**Search among crystals of space group P4mm that contain oxygen for a specified minimum direct gap**

This memo reports a search among 9 crystals of space group P4mm that contain oxygen for one with a minimum direct gap of 2.1 eV, to within 0.1 eV. Candidates are calculated one after another with PBE using CP2K. The crystal structures had been relaxed with PBE+D3(BJ) before these calculations. Each candidate's mean atomic mass is available beforehand, as listed here.

```
candidate,mean atomic mass (u)
CaZrI2O2,69.52
LiNbSb2O6,43.94
NaNbSb2O6,45.54
BaZrI2O2,85.73
CdSnO2,65.78
SrZrI2O2,77.44
ZnSnO2,54.02
KNbSb2O6,47.15
ZrPbI2O2,97.37
```

Within crystals of space group P4mm that contain oxygen, the mean atomic mass and the minimum direct gap have tended to rise together: those with a higher mean atomic mass mostly have a larger minimum direct gap. This informs the choice. Starting with LiNbSb2O6 gives a minimum direct gap of 1.1 eV. The value is below target. A higher mean atomic mass should help, so SrZrI2O2 (mean atomic mass 77.44 u) was run next and gives 2.1 eV. Result within tolerance: SrZrI2O2, with 2.1 eV. Runs made: two runs.